At which biaxial strain in the (001) plane does the band gap of NaAlH4 (I4_1/a) come to 4.63 eV, within 0.01 eV? This was determined from PBE+D3 calculations performed in GPAW 26.7.0. Runs are available at -4.5, -3, -1.5 and 0 % and at no other settings.

The first calculation, at 0 %, gave 4.67 eV. An extreme setting was used for the first run, and its value exceeded the target. The remaining candidates therefore all lay to one side of it. Moving to −1.5 % gave 4.63 eV. With this value inside the tolerance, the search was concluded.